Runs with PET-OMat-S in UPET 0.3.1 are used to find a crystal with a mean nearest-neighbour distance of 2.3262 Å, within 0.0400 Å. There are 15 crystals that contain manganese to choose from, and they are calculated one at a time. The table below lists the known mean atomic mass of each candidate.

| candidate | mean atomic mass (u) |
|---|---|
| CaMnPb2 (I4/mmm) | 127 |
| MnAlCo2 (Heusler) | 50 |
| MnPd2Sn (Heusler) | 97 |
| Cs2MnNiI6 (P-3m1) | 114 |
| Li3MnNi3O8 (R-3m) | 25 |
| NaMnAsO4 (Pnma) | 31 |
| TiMnRh2 (Heusler) | 77 |
| MnFe2Co9 (P4/mmm) | 58 |
| MnFe3 (Fm-3m) | 56 |
| Ti3TaMn4 (C2/m) | 68 |
| MnPtSb (P-43m) | 124 |
| MnCdS2 (Cm) | 58 |
| MnNiP2 (P-3m1) | 44 |
| MnZn4 (Im-3m) | 63 |
| LiMnAs (P4/nmm) | 46 |

The choice of candidates is guided by earlier results. For crystals that contain manganese, those with a higher mean atomic mass mostly have a larger mean nearest-neighbour distance.

The first run is for CaMnPb2. It gives 3.0864 Å.

This is above the target. The next crystal is MnFe3, whose mean atomic mass of 56 u is lower. It gives 2.4422 Å.

The last two results define a straight line. It reaches the target at a mean atomic mass of about 43 u. MnNiP2 is nearest among those left, at 44 u, and it gives 2.3217 Å.

The target of 2.3262 Å is reached within the tolerance. This crystal is the answer, found after three runs.